### Looking for a target work function among films with (111) faces

Using r2SCAN in VASP, we calculate the work function of 9 films with (111) faces one by one until one comes within 0.1 eV of 2.4 eV. For each candidate, the mean nearest-neighbour distance is already known from earlier calculations:

\begin{tabular}{lrrr}
\hline
candidate & crystal structure & film & mean nearest-neighbour distance (Å) \\
\hline
Cu3Pt(111) & Cu3Au type & 4.2 Å & 2.54 \\
Th3Y(111) & Cu3Au type & 8.6 Å & 3.49 \\
Th3Na(111) & Cu3Au type & 8.6 Å & 3.45 \\
FeCo3(111) & Cu3Au type & 6.0 Å & 2.46 \\
TiNi3(111) & Cu3Au type & 4.1 Å & 2.41 \\
Pd(111) & fcc & 17.9 Å & 2.76 \\
Sr(111) & bcc & 13.5 Å & 4.06 \\
Cd3Ni(111) & Cu3Au type & 9.5 Å & 2.76 \\
CdPt3(111) & Cu3Au type & 11.5 Å & 2.80 \\
\hline
\end{tabular}

The choice is guided by a trend seen in earlier results for films with (111) faces: the ones with a larger mean nearest-neighbour distance mostly have a smaller work function. Starting with Pd(111), we get 5.3 eV. The result is above the target, so we move to a larger mean nearest-neighbour distance and try Sr(111), at 4.06 Å. It gives 2.5 eV. So this crystal matches within the tolerance, and the search stops here.